Tuning the mean nearest-neighbour distance of SiGeSn (Imm2) through the biaxial strain in the (100) plane

To find out at which biaxial strain in the (100) plane the mean nearest-neighbour distance of SiGeSn (Imm2) equals 2.476 Å to within 0.003 Å, a series of PBEsol calculations was run in GPAW. Only the settings -1.6, -0.8, 0, +0.8 and +1.6 % were available for the runs.

Starting at +1.6 %, the calculation returns 2.504 Å. Physics gives a clear hint here: stretching a crystal usually moves its atoms apart. With the value too high, the next setting to try was +0.8 %, and it produced 2.491 Å. The last two runs give a straight line that meets the target at roughly -0.12 %, and the run at the closest available setting, 0 %, gives 2.478 Å. That is within the tolerance, so this run concluded the search.